## Finding a crystal with a set Grüneisen parameter among crystals of space group I-4m2 that contain phosphorus

This part of the report searches 8 crystals of space group I-4m2 that contain phosphorus for one with a Grüneisen parameter of 0.61, within 0.01, and the Grüneisen parameter of each candidate is calculated in turn with PBEsol in VASP.

For each of the candidates, the shear modulus had already been calculated previously, and the values are listed below.

\begin{tabular}{lr}
\hline
candidate & shear modulus (GPa) \\
\hline
Al2InAs2P & 35.7 \\
In3As2P & 27.9 \\
In3AsP2 & 30.4 \\
Al3PN2 & 70.9 \\
AlGa2SbP2 & 41.0 \\
GaIn2P3 & 37.0 \\
LuScP2O8 & 76.9 \\
In3P2N & 34.3 \\
\hline
\end{tabular}

The choice of candidates was guided by earlier results for crystals of space group I-4m2 that contain phosphorus, which show that those with a higher shear modulus mostly have a larger Grüneisen parameter as well.

1. The first calculation was done for GaIn2P3, and the result is 0.64.
2. Because the last result is too high, In3P2N was taken next, as its shear modulus of 34.3 GPa is lower, and the calculation gives 0.69.
3. The value for In3P2N moved away from the target instead of toward it, so the shear modulus is not the whole story, and further candidates were tried. Since the result is too high, I chose a crystal with a lower shear modulus next, namely In3As2P (27.9 GPa), and it gives 0.61.

This meets the target of 0.61 within the tolerance, so the search ends with this crystal after three runs.